### Finding a crystal with a set electron affinity among films with (11-20) faces

Search over 14 films with (11-20) faces for an electron affinity of 2.611 eV, to within 0.080 eV. Calculations: revPBE in SIESTA, one crystal at a time. All crystal structures had first been relaxed with PBEsol.

The candidates and their band gaps, known from earlier runs:

| candidate | crystal structure | film | band gap (eV) |
|---|---|---|---|
| CaFeSO(11-20) | P6_3mc | 3.7 Å | 0.5 |
| Cd3TeSeS(11-20) | P3m1 | 8.7 Å | 1.7 |
| AgInTe2(11-20) | R3m | 8.8 Å | 0.2 |
| ScAlInN3(11-20) | P3m1 | 7.8 Å | 0.4 |
| LuYO3(11-20) | P3m1 | 7.2 Å | 3.1 |
| Hf2SN2(11-20) | P6_3/mmc | 5.3 Å | 1.4 |
| B2PN(11-20) | P3m1 | 4.3 Å | 0.2 |
| ZrZnO3(11-20) | R3c | 10.6 Å | 3.4 |
| ZnHgTeSe(11-20) | R3m | 4.3 Å | 2.0 |
| CdHgTeS(11-20) | R3m | 6.6 Å | 1.6 |
| Si5Sn(11-20) | P3m1 | 6.0 Å, H-capped | 1.5 |
| Si2Ge3Sn(11-20) | P3m1 | 4.1 Å, H-capped | 2.2 |
| GaAl3N4(11-20) | P3m1 | 7.8 Å | 2.6 |
| VGaC2(11-20) | P6_3mc | 8.2 Å | 0.6 |

For films with (11-20) faces, a larger band gap has mostly gone with a smaller electron affinity in earlier results. This guides the choice here.

First candidate: Cd3TeSeS(11-20), electron affinity 3.776 eV. Result above target. Next candidate LuYO3(11-20), whose band gap of 3.1 eV is larger. It gives 0.923 eV. The last two results, joined by a straight line, meet the target at a band gap of about 2.3 eV. Of the remaining crystals, Si2Ge3Sn(11-20) (2.2 eV) is closest. It gives 2.660 eV. This crystal meets the target of 2.611 eV. Search ended after three runs.